# Finding the share of Ge replaced by Sn at which SiGe3O8 (P2/m) reaches a target shear modulus

We want the share of Ge replaced by Sn at which SiGe3O8 (P2/m) has a shear modulus of 122.77 GPa. A tolerance of 2.00 GPa is allowed. The runs use PBE in the unnamed plane-wave code. The setting is limited to a fixed set. It can take 0, 33.3, 66.7 and 100 %, and nothing in between.

First run: 100 %. Result: 95.16 GPa. As the first run was made at an end of the range and fell short, there is just one direction left to explore. Trying 66.7 % gives 108.93 GPa. From the last two runs, a linear estimate gives about 33 %. The closest setting we can use is 33.3 %. This gives 121.54 GPa. The tolerance is met, and no further run is needed.

The table lists all runs described above, in the order they were made.

| share replaced (%) | shear modulus (GPa) |
|---|---|
| 100 | 95.16 |
| 66.7 | 108.93 |
| 33.3 | 121.54 |